The question addressed here is at which share of V replaced by Ni the density of ScV4N5 (P4/mmm) reaches 3.653 g/cm³, within 0.040 g/cm³. It is answered by MACE-MPA-0 calculations in MACE. Calculations can be carried out only at 0, 25, 50, 75 and 100 %.

A first calculation at 0 % gives 3.452 g/cm³. The search began at an extreme of the available settings. The value obtained there was too low, which leaves only settings on one side. Of these, 50 % is taken next and gives 3.931 g/cm³. Linear estimation from the last two results places the target near 21 %. The closest setting available is 25 %, where the value is 3.631 g/cm³. This value meets the target of 3.653 g/cm³ within the tolerance, and no further run is needed.